The task is to find the share of P replaced by As at which In4SbP3 (P-43m) has a lattice parameter a of 6.3354 Å. A result within 0.0090 Å counts. We use LAK in VASP. The answer must come from the settings we can actually run. Those are 0, 33.3, 66.7 and 100 %, and only those.

First try: 0 %. This gives 6.1597 Å. We started at the extreme setting. The value was too low. So we can only move in one direction, and 66.7 % comes next. It gives 6.2775 Å.

Draw a straight line through the last two runs. It reaches the target at about 99 %. The nearest available setting is 100 %. It gives 6.3338 Å. This is within the tolerance, and the search ends. In total we made three runs.